The aim of this series of runs is to find the share of In replaced by Al at which the bulk modulus of InN (wurtzite) reaches 183.36 GPa, within 3.00 GPa. Each run is a PBEsol calculation in VASP 6.6.1. Calculations in this data set can be run only at 0, 25, 50, 75 and 100 %, and no intermediate settings are available.

At 50 %, the starting point, the calculation yields 164.58 GPa. This is too low, and a single run does not show which way to move, so a second run is made at 75 %, which gives 181.31 GPa. This meets the target of 183.36 GPa within the tolerance, and the search stopped after two runs in total.